Which of 8 crystals of space group Amm2 has a mean nearest-neighbour distance of 1.840 Å, within 0.020 Å? The mean nearest-neighbour distance is calculated with SevenNet-0 in SevenNet 0.13.0, one candidate at a time.

Each candidate's mean atomic mass is known beforehand and is shown in the following table.

```
candidate,mean atomic mass (u)
CeGd3O4,84.5
Ba3SrZr2O8,57.9
Ta2VRu3Si3,88.9
Ti2TaPd3Ge3,90.4
La2AuSi3Ge3,86.3
FeNiB2,34.0
ScBAs2,51.4
Si2GeSnO8,31.3
```

Earlier results for crystals of space group Amm2 show that those with a higher mean atomic mass mostly have a larger mean nearest-neighbour distance. This guides the choice of the next candidate.

The first result is that of CeGd3O4: 2.319 Å. The result is too high. Turning to a lower mean atomic mass, the next candidate is FeNiB2 (34.0 u), which gives 1.953 Å. This is too high, so a crystal with a lower mean atomic mass is next: Si2GeSnO8, whose mean atomic mass is 31.3 u. It gives 1.837 Å. This is the crystal sought, since its result meets the target of 1.840 Å.